Calculations with AM05 in ABINIT are used to find the biaxial strain in the (001) plane at which InP (zinc blende) has a band gap of 0.47 eV, to within 0.01 eV. Structures relaxed previously with PBEsol were used for these calculations. No settings other than -0.75, 0, +0.75 and +1.5 % were considered in the runs.

The search is started at 0 %, which gives 0.64 eV. Too high a value is obtained, so a second run is made at -0.75 % to establish the direction. The result is 0.65 eV. The direction was wrong, so the setting is changed to +1.5 %, on the opposite side. At +1.5 %, 0.47 eV is obtained. This result lies within the tolerance, so no further runs are made.